Among 11 crystals of two elements, we look for a density of 6.56 g/cm³, within 0.60 g/cm³. Calculations with LDA in VASP handle one candidate at a time. The mean atomic mass of each candidate is known in advance, as the table shows:

<table>
<tr><th>candidate</th><th>structure</th><th>mean atomic mass (u)</th></tr>
<tr><td>YSb</td><td>rock salt</td><td>105</td></tr>
<tr><td>YbSi2</td><td>P6/mmm</td><td>76</td></tr>
<tr><td>In3Sb</td><td>Fm-3m</td><td>117</td></tr>
<tr><td>AgPt3</td><td>Cu3Au type</td><td>173</td></tr>
<tr><td>Rb3Cd</td><td>Cu3Au type</td><td>92</td></tr>
<tr><td>Be2B</td><td>antifluorite</td><td>10</td></tr>
<tr><td>Mo2C</td><td>CdI2 type</td><td>68</td></tr>
<tr><td>AlPt3</td><td>Cu3Au type</td><td>153</td></tr>
<tr><td>Al2O3</td><td>Pnnm</td><td>20</td></tr>
<tr><td>Li3Mg</td><td>Fm-3m</td><td>11</td></tr>
<tr><td>LiSc</td><td>P4/mmm</td><td>26</td></tr>
</table>

The choice of candidates draws on a trend seen in crystals of two elements. There, a higher mean atomic mass mostly goes with a higher density.

First up is Rb3Cd, with a result of 3.03 g/cm³. The result is too low. The next pick is In3Sb, with a higher mean atomic mass of 117 u. It returns 7.59 g/cm³. A linear estimate from the last two results points to a mean atomic mass near 111 u. The closest remaining candidate is YSb, with 105 u. Its result is 6.28 g/cm³. That makes this crystal the answer. It took three runs to find it.